Pressure and the lattice parameter a of NiCuRu (Fmm2)

The target was a lattice parameter a of 2.716 Å, within 0.002 Å, for NiCuRu (Fmm2), to be reached by choosing the pressure. The calculations were done with PBE in the unnamed code. The settings open to the runs were limited to 0, 5, 10 and 15 GPa.

The search began at 0 GPa, which gave 2.728 Å.

The last value was too high. The next setting, 5 GPa, was taken from the side indicated by the fact that pressure usually shortens the lattice parameters, and the run gave 2.717 Å.

Since this lay within the tolerance, the search was complete.